Screening crystals that contain lithium for a chosen value of the band gap

Here the search runs over 10 crystals that contain lithium, seeking a band gap of 6.104 eV within 0.200 eV. We compute one candidate at a time, with LAK in VASP 6.6.1. Note for reference: the atomic positions and cells were relaxed with PBEsol before these calculations were run.

The table below gives the known mean atomic mass of each candidate.

```
candidate,mean atomic mass (u)
SrLi4CS (P-6m2),22.78
Li2GePbS4 (I-4),52.74
CsLiTa2O6 (Pmm2),59.77
CaLi2SiO4 (I-42m),18.25
LiScO2 (R-3m),20.97
Li2NbBiO6 (R3),41.18
NaLiNb2O6 (R3),31.17
Li6Sb2Se3S3 (P1),44.16
LiMg2Cd3O8 (R3m),37.20
LiPd3Pt6 (Pm),149.67
```

For crystals that contain lithium, previous results suggest that the band gap is mostly smaller where the mean atomic mass is higher. The choice is guided by this. The search begins with SrLi4CS, which gives 0.840 eV. The value is below the target, so we turn to a crystal with a lower mean atomic mass. For CaLi2SiO4, at 18.25 u, the result is 6.343 eV. The value exceeds the target, so we turn to a crystal with a higher mean atomic mass. For LiScO2, at 20.97 u, the result is 4.628 eV. It is worth recording where this search finishes. The bounds on the mean atomic mass are 18.25 u and 20.97 u, fixed by the results so far and by the guiding rule, and no untried crystal falls between them. The best we managed was 6.343 eV, for CaLi2SiO4, after three runs in total.